Selecting from crystals that contain carbon by shear modulus

The question is which of 11 crystals that contain carbon has a shear modulus of 96 GPa. A tolerance of 5 GPa is allowed. Each candidate is calculated one at a time with PET-OMat-S in UPET.

The formation energies below are taken from earlier calculations, one per candidate.

```
candidate           formation energy (eV/atom)
HfVWC2 (R3m)                            -0.451
Zr4Ta2CN5 (P3m1)                        -1.134
Ta2NbC3 (C2/c)                          -0.605
ZrHf2WC4 (C2/m)                         -0.737
HfTa2NbC4 (C2/m)                        -0.732
Mg2Co3Ni3C2 (Pmmm)                      -0.134
SiSnC2 (R3m)                             0.401
Ta2Nb2WC5 (Imm2)                        -0.414
Ge7C (Cm)                                0.274
Ti2Nb4C3 (P-3m1)                        -0.554
Mn6AlAgC2 (P4/mmm)                      -0.098
```

The choice rests on earlier results for crystals that contain carbon. There, a higher formation energy mostly comes with a lower shear modulus. The first calculation is for Ge7C. It yields 48 GPa. The value falls short of the target. We pick a lower formation energy. Mg2Co3Ni3C2 has -0.134 eV/atom and yields 84 GPa. Draw a straight line through the last two points. It meets the target near a formation energy of -0.270 eV/atom. Ta2Nb2WC5 is closest, at -0.414 eV/atom, and yields 167 GPa. Result: no crystal found. According to the rule that guided the search, the formation energy should fall between -0.414 eV/atom and -0.134 eV/atom. The untried candidates all lie outside this range. The nearest value came from Mg2Co3Ni3C2, with 84 GPa. In total, three runs were made.